At what strain along [001] under uniaxial stress does the density of AlTlF4 (P4/mmm) reach 5.98 g/cm³, to within 0.01 g/cm³? We answer this with calculations using PET-OMAD-S in UPET. The runs are restricted to -1.5, 0, +1.5 and +3 %, and no other settings can be used.

A first run at 0 % yields 6.04 g/cm³. Our value is too high. It is known that stretching a crystal usually lowers its density, so the search continues with +3 %. This gives 5.91 g/cm³. A straight line through the last two runs reaches the target at about +1.4 %. The nearest available setting is +1.5 %, which gives 5.97 g/cm³. This result is close enough to the target, so no further runs are needed.